Which of the crystals that contain ruthenium has the wanted mean nearest-neighbour distance?

This search covers 9 crystals that contain ruthenium. The target is a mean nearest-neighbour distance of 2.1673 Å, within 0.0200 Å. We run SCAN in VASP 6.6.1 for one candidate at a time.

For every candidate, the mean atomic mass is known in advance. Here it is.

| candidate | mean atomic mass (u) |
|---|---|
| RuW (P4/nmm) | 142.5 |
| ZrRu (CsCl type) | 96.1 |
| Al4Ir2Ru2Mo (P3m1) | 87.8 |
| TiNbRuN3 (P3m1) | 47.3 |
| SrRuO3 (I4/mcm) | 47.3 |
| TaRuN2 (P-6m2) | 77.5 |
| Ni2RuSn (Heusler) | 84.3 |
| BaRu2As2 (I4/mmm) | 97.9 |
| TaRu (CsCl type) | 141.0 |

We use a trend from earlier results. In crystals that contain ruthenium, a higher mean atomic mass usually comes with a larger mean nearest-neighbour distance.

For ZrRu, the first candidate, the mean nearest-neighbour distance is 2.8202 Å. The result is too high. Next comes a crystal with a lower mean atomic mass. We take TiNbRuN3 (47.3 u) and get 2.1056 Å. This is too low. So we pick a crystal with a higher mean atomic mass: TaRuN2, with 77.5 u. It gives 2.1698 Å. This matches the target of 2.1673 Å. The search ends here.